This section determines, by calculation with PBEsol in VASP, the biaxial strain in the (010) plane that gives Ag3Sb (Pmmn) a volume per atom of 19.20 Å³ to within 0.03 Å³. At settings other than 0, +1, +2 and +3 %, no runs could be done.

At 0 %, the first calculation yields 18.62 Å³. The current result is too low, and stretching a crystal usually gives it more volume. This fixes the side on which the next setting is chosen. At +1 % the calculation gives 18.79 Å³. Drawing a straight line through the two most recent results gives an estimate of about +3.4 %. At the nearest available setting, +3 %, the value is 19.19 Å³. Since this value satisfies the tolerance, the search terminates after three runs.